Control of the minimum direct gap of GePBr (P6_3mc) by pressure

The target is a minimum direct gap of 1.45 eV ± 0.01 eV for GePBr (P6_3mc). The required pressure is found from HSEsol runs in VASP 6.6.1. All crystal structures had been relaxed with r2SCAN+D3(BJ) prior to these calculations. Calculations are available only at 0, 1, 2 and 3 GPa.

We begin at 0 GPa and obtain 1.58 eV. The opening run at an extreme setting came out too high, which leaves settings on one side only. At 1 GPa, the value is 1.51 eV. From a straight line through the last two points, the target lies near 1.9 GPa. The run at 2 GPa, closest to it, yields 1.45 eV. This is within tolerance of the target, and no further runs are needed.